This search looks for the biaxial strain in the (100) plane that gives W3MoO12 (P4) a volume per atom of 12.870 Å³, allowing 0.040 Å³. All runs are done in UPET 0.3.1 with PET-MAD-S 1.6. The available settings are restricted to -3.6, -2.4, -1.2 and 0 %.

The first run, at 0 %, gives 13.642 Å³. −2.4 % is chosen next because the value so far is too high and stretching a crystal usually gives it more volume. It gives 13.117 Å³. A straight line through the last two runs reaches the target at about −3.5 %. The nearest available setting is −3.6 %, which gives 12.885 Å³. Result 12.885 Å³ at −3.6 % satisfies the target. The search ends after three runs.

The table below lists all runs described above in the order in which they were carried out.

```
strain (%),volume per atom (Å³)
0,13.642
-2.4,13.117
-3.6,12.885
```